Search among crystals of space group Pm that contain silicon for a given volume per atom

Calculations with PBEsol in the unnamed code were made for one candidate after another, to find among 14 crystals of space group Pm that contain silicon one with a volume per atom of 12.5 Å³ within 0.2 Å³.

The mean atomic mass was already known for every candidate, as listed below.

<table>
<tr><th>candidate</th><th>mean atomic mass (u)</th></tr>
<tr><td>Ni2PdPtSi2Ge2</td><td>78</td></tr>
<tr><td>Si5Ge5SnC</td><td>53</td></tr>
<tr><td>HfSi2N4</td><td>42</td></tr>
<tr><td>Ti4Ni3PdSi4</td><td>49</td></tr>
<tr><td>Ni2Pd2SiGe3</td><td>72</td></tr>
<tr><td>CoNiPt2Si4</td><td>78</td></tr>
<tr><td>Ni8Si3Ge</td><td>52</td></tr>
<tr><td>Ni6PtRuSi8</td><td>55</td></tr>
<tr><td>Ni3PdIr4Si5Ge3</td><td>88</td></tr>
<tr><td>TiPtSi2</td><td>75</td></tr>
<tr><td>Pd8Si3Ge</td><td>84</td></tr>
<tr><td>Co2PdIrSi4</td><td>66</td></tr>
<tr><td>Si7SnC8</td><td>26</td></tr>
<tr><td>Pt8Si3Ge</td><td>143</td></tr>
</table>

For crystals of space group Pm that contain silicon, earlier results showed that the volume per atom was mostly larger where the mean atomic mass was higher. The search made use of this. The first candidate was Ni3PdIr4Si5Ge3, with a volume per atom of 13.9 Å³. Since the value was above the target, the search moved to a lower mean atomic mass with Ni2Pd2SiGe3, at 72 u, which gave 14.2 Å³. With Ni2Pd2SiGe3, the result went the wrong way despite the rule of thumb, which showed that the mean atomic mass alone did not settle the matter. The search was continued. Since the value was above the target, the search moved to a lower mean atomic mass with Ni8Si3Ge, at 52 u, which gave 10.8 Å³. A straight line through the last two results put the target at a mean atomic mass of about 62 u. Of the remaining candidates, Co2PdIrSi4 (66 u) came nearest and gave 12.8 Å³. Following a straight line through the two latest results, the target lay at a mean atomic mass of about 64 u. Ni6PtRuSi8, at 55 u, was the nearest of those left and gave 12.5 Å³. The result matched the target of 12.5 Å³ within the tolerance, so this crystal was the one sought.